Picking a crystal from crystals of space group P-43m that contain antimony to match a set formation energy

The task is to pick from 12 crystals of space group P-43m that contain antimony one whose formation energy is -0.7517 eV/atom, to within 0.0300 eV/atom. I run PBEsol calculations in ABINIT for one candidate after another. The mean atomic mass of each candidate is already known and listed below.

```
candidate,mean atomic mass (u)
Ta3NbRu4Sb4,127.26
Mg4AgPd3Sb4,84.28
Cu3SbTe4,102.85
Mg4AgAu3Sb4,106.92
Ti4CoIr3Sb4,109.51
Mg4Cu4SnSb3,69.62
Mg4Cu4Sn3Sb,69.11
Zr4CoIr3Sb4,123.96
TaNb3Ru4Sb4,112.58
Hf4CoIr3Sb4,153.05
Mg4Ag3PdSb4,84.52
Mg4Ag3AuSb4,92.07
```

I choose using a trend from earlier results for crystals of space group P-43m that contain antimony: where the mean atomic mass is higher, the formation energy is mostly lower. First I calculate Zr4CoIr3Sb4: -0.9128 eV/atom. Since that falls short, I pick Ti4CoIr3Sb4, with the lower mean atomic mass of 109.51 u. Its result is -0.7652 eV/atom. This crystal meets the requirement, and the search ends.